The task is to find which of 13 crystals that contain germanium has a minimum direct gap of 1.4 eV, within 0.2 eV. We calculate the minimum direct gap one candidate at a time with mBJ in VASP. The structures are relaxed with PBE first and then used as they are. The following table gives the mean atomic mass of every candidate.

| candidate | structure | mean atomic mass (u) |
|---|---|---|
| ZrHf2GeO8 | Pmm2 | 54.1 |
| SiGeS4 | I-4 | 38.2 |
| Ge2Sb2S5 | Cm | 61.0 |
| Ge2Sb2Se5 | Cm | 87.1 |
| SiGeO4 | P-42_1m | 27.5 |
| Si3Ge5 | Cm | 55.9 |
| ZrGeO4 | I-4m2 | 38.0 |
| SiGeSn2O8 | C2/m | 38.8 |
| RuGe | P2_13 | 86.8 |
| SiGeSn2O8 | Pmmm | 38.8 |
| Mg2TiGeO6 | R3 | 26.5 |
| SiGe | Pmm2 | 50.4 |
| TiGeO4 | Cmmm | 30.7 |

Earlier results for crystals that contain germanium show that a higher mean atomic mass mostly goes with a smaller minimum direct gap. This guides the choice of the next candidate.

The first candidate is Ge2Sb2Se5, with a minimum direct gap of 0.2 eV. To raise the value, we pick a crystal with a lower mean atomic mass, Ge2Sb2S5 at 61.0 u. It gives 0.7 eV. Below target. Next comes SiGe, with a lower mean atomic mass (50.4 u), and the result is 1.3 eV. That value meets the target, which identifies this crystal and ends the search.